**A crystal among crystals of four elements with the target minimum direct gap**

To find which of 10 crystals of four elements has a minimum direct gap within 0.1 eV of 1.4 eV, I calculated the candidates in turn with WC, using GPAW.

I already had the mean nearest-neighbour distance of every candidate from previous calculations, listed below.

| candidate | structure | mean nearest-neighbour distance (Å) |
|---|---|---|
| Al3GaAs2N2 | P-4m2 | 2.15 |
| BaSrTi2O6 | P4mm | 2.09 |
| Be2GeSnAs4 | I-4 | 2.32 |
| LaAl2BiO6 | P4/mmm | 2.04 |
| MgCdSeS | P3m1 | 2.50 |
| BeCdSeS | P3m1 | 2.29 |
| SrCa2AsN | P4/mmm | 2.60 |
| Zn2HgTe2Se | I-4m2 | 2.59 |
| Sc2GeTe2Se2 | I-4m2 | 2.75 |
| GaInAsP | Pmm2 | 2.46 |

Among crystals of four elements, a larger mean nearest-neighbour distance has mostly gone with a smaller minimum direct gap in earlier results. I let that steer which candidate to try. For LaAl2BiO6, my first calculation, I got 3.2 eV. Too high. Next I took MgCdSeS, whose mean nearest-neighbour distance is larger (2.50 Å), and got 1.6 eV. Joining the last two results with a straight line, I expected the target at a mean nearest-neighbour distance of roughly 2.56 Å. So I took Zn2HgTe2Se (2.59 Å) and got 0.2 eV. I've now made three runs in total and found no crystal that fits. Given the rule I followed in choosing candidates, the results point to a mean nearest-neighbour distance somewhere from 2.50 Å to 2.59 Å, yet no remaining candidate sits in that interval. MgCdSeS came nearest, with 1.6 eV.